**Controlling the mean nearest-neighbour distance of K2SrH2Br2 (P4/mmm) through the pressure**

Calculations with r2SCAN+D3(BJ) in GPAW 26.7.0 were used to establish the pressure at which K2SrH2Br2 (P4/mmm) attained a mean nearest-neighbour distance of 2.6165 Å, with a tolerance of 0.0100 Å. The grid of settings comprised 0, 2, 4 and 8 GPa only.

Starting at 0 GPa, we obtained 2.8177 Å. The result was too high. It is known that pressure usually brings the atoms closer together. The search therefore moved to 2 GPa, and this run gave 2.7426 Å. From the last two points, a linear estimate put the target at roughly 5.4 GPa. The closest setting, 4 GPa, was used next and gave 2.6901 Å. A straight line through the last two runs reached the target at about 6.8 GPa. The nearest available setting was 8 GPa, which gave 2.6107 Å. The target was met at 8 GPa, where the calculation gave 2.6107 Å.